Finding the strain along [110] under uniaxial stress that gives BaTiO3 (cubic perovskite) a wanted maximum zone-centre phonon frequency without LO shift

We want the maximum zone-centre phonon frequency without LO shift of BaTiO3 (cubic perovskite) to come to 485 cm⁻¹, within 1 cm⁻¹, by changing the strain along [110] under uniaxial stress. Calculations with r2SCAN in the unnamed code show when it does. Keep in mind that runs can be done at -2.4, -1.6, -0.8 and 0 % and nowhere in between.

The search begins at 0 %, which gives 470 cm⁻¹. The first result, taken at an end of the range, was too low. That leaves settings on one side only, so we go on with -0.8 %, which yields 478 cm⁻¹.

A linear estimate from the last two runs points to about -1.50 %, so we run at -1.6 %, the closest setting, and get 486 cm⁻¹. That is close enough to 485 cm⁻¹, so we stop.